The target was a band gap of 1.15 eV, within 0.05 eV. The candidates were 8 crystals that contain sulfur. I calculated one at a time, with PBE+D3(BJ) in CP2K.

Earlier calculations give the formation energy for each candidate:

<table>
<tr><th>candidate</th><th>formation energy (eV/atom)</th></tr>
<tr><td>Li3PSe2S2 (Fmm2)</td><td>−0.89</td></tr>
<tr><td>GeS2 (Ibam)</td><td>−0.37</td></tr>
<tr><td>Bi4S4I3Cl (Pm)</td><td>−0.65</td></tr>
<tr><td>Hg6Te3SeS2 (P31m)</td><td>−0.17</td></tr>
<tr><td>GaInS2 (R3m)</td><td>−0.68</td></tr>
<tr><td>Bi2Sb2Te5S (Pm)</td><td>−0.22</td></tr>
<tr><td>Ge2SeS3 (Cm)</td><td>−0.32</td></tr>
<tr><td>GaS (P6_3/mmc)</td><td>−0.78</td></tr>
</table>

Among crystals that contain sulfur, a higher formation energy mostly goes with a smaller band gap. That guides the choice here.

The first candidate was Bi2Sb2Te5S. Its band gap came out at 0.17 eV. The result was below the target. So I went to a lower formation energy and chose Bi4S4I3Cl (−0.65 eV/atom). That gave 1.44 eV. The result was above the target. So I went to a higher formation energy and chose GeS2 (−0.37 eV/atom). That gave 1.48 eV. GeS2 went the wrong way, despite the rule of thumb. Formation energy clearly isn't the whole story. The search continued. Since the value exceeds the target, we choose a higher formation energy: Ge2SeS3 (−0.32 eV/atom), which gives 1.18 eV. That matches 1.15 eV within the tolerance. This is the one. It took four runs.